Search over 12 crystals that contain bromine for a band gap of 2.617 eV, within 0.200 eV. Method: G0W0@PBE. Program: VASP. One candidate per run. The crystal structures come from an earlier relaxation with r2SCAN.

Known mean atomic mass for each candidate:

| candidate | mean atomic mass (u) |
|---|---|
| KBr (rock salt) | 60 |
| AgBr (rock salt) | 94 |
| NaBr (rock salt) | 51 |
| Ca3AsBr3 (Pm-3m) | 62 |
| CsSnBr3 (cubic perovskite) | 98 |
| CsBr (rock salt) | 106 |
| CsPbBr3 (cubic perovskite) | 116 |
| CsYBr2Cl2 (R3m) | 75 |
| Sr3AsBr3 (Pm-3m) | 82 |
| Cs2ZrBr6 (Fm-3m) | 93 |
| Na4Br3Cl (Pm-3m) | 46 |
| CsPbBrCl2 (P4/mmm) | 98 |

For crystals that contain bromine, earlier results indicate that the band gap is mostly smaller where the mean atomic mass is higher. The search uses this to decide which candidate to try. Starting with Na4Br3Cl gives a band gap of 7.027 eV. This is too high. The next candidate is Cs2ZrBr6, whose mean atomic mass is higher, at 93 u. It gives 5.098 eV. The result is above the target. CsPbBr3 has a higher mean atomic mass (116 u) and is tried next. It gives 2.682 eV. That matches 2.617 eV. Search done after three runs.